A search of crystals of four elements for a given effective electron mass

Which of 11 crystals of four elements has an effective electron mass of 0.299 mₑ, within 0.020 mₑ? The effective electron mass is calculated with r2SCAN+D4 in VASP, one candidate at a time. Before these calculations, the structures had been relaxed with PBEsol. The table lists the band gap of each candidate from earlier calculations.

| candidate | structure | band gap (eV) |
|---|---|---|
| Zn2Cd3Se2S3 | Cm | 1.59 |
| Mg4Te2SeS | P1 | 2.62 |
| LiBePS4 | I-4 | 3.05 |
| AlGaCu2O4 | P-3m1 | 1.73 |
| Al2Ga2AsP3 | Pm | 1.53 |
| NaSbSeO | R3m | 1.56 |
| CaZnCd2O4 | Amm2 | 0.95 |
| La2CuAgSe4 | Pma2 | 1.29 |
| Mg2ZnCdO4 | P4mm | 1.23 |
| Li6HS2I | C2 | 3.58 |
| Al2GaInSb4 | Pmm2 | 0.79 |

Earlier results for crystals of four elements show that a larger band gap mostly goes with a larger effective electron mass. This guides the choice among these candidates.

First comes LiBePS4. The calculated effective electron mass is 1.225 mₑ. Since the result is too high, the next choice is Al2GaInSb4, with a smaller band gap of 0.79 eV. The calculation gives 0.139 mₑ. The last two results, joined by a straight line, suggest a band gap of about 1.12 eV. Next is Mg2ZnCdO4, whose band gap of 1.23 eV comes nearest. It gives 0.283 mₑ. This crystal is the one we were looking for. The search ends after three runs.